We sought the biaxial strain in the (001) plane at which the in-plane stress of InP (zinc blende) reaches -0.7 GPa, within 0.1 GPa, using PBEsol calculations in VASP. Runs are available at -1.5, -0.75, +0.75 and +1.5 % and at no other settings.

Starting at -1.5 %, we obtain -1.4 GPa.

The current value is too low. As more stretching needs more tensile stress, the appropriate next setting is +0.75 %, and this yields 0.7 GPa.

From the last two runs, a linear estimate puts the target at approximately -0.75 %. At -0.75 %, the closest available setting, the value is -0.7 GPa.

With -0.7 GPa at -0.75 %, the target of -0.7 GPa is reached. The search took three runs.